## Matching a wanted band gap among crystals of space group P6_3/mmc

This search runs through 10 crystals of space group P6_3/mmc, one rSCAN calculation in VASP at a time, until a band gap of 1.969 eV, within 0.100 eV, turns up. All calculations start from crystal structures that PBE has already relaxed. For each candidate, the table lists the mean atomic mass, which is known beforehand.

| candidate | mean atomic mass (u) |
|---|---|
| Ag | 107.87 |
| BaReO3 | 74.31 |
| GeO2 | 34.88 |
| Ge | 72.63 |
| SnO2 | 50.24 |
| CaMnN2 | 30.76 |
| BaZrS3 | 64.95 |
| BaMnO3 | 48.05 |
| SiO2 | 20.03 |
| Al3Ag | 47.20 |

Earlier results for crystals of space group P6_3/mmc show that those with a higher mean atomic mass mostly have a smaller band gap. This trend guides the choice of candidates. The first candidate is GeO2, and its band gap comes out at 3.303 eV. That is too high, so we pick a crystal with a higher mean atomic mass: SnO2, with 50.24 u. It gives 2.017 eV. This crystal fits the target, and the search finishes after two runs.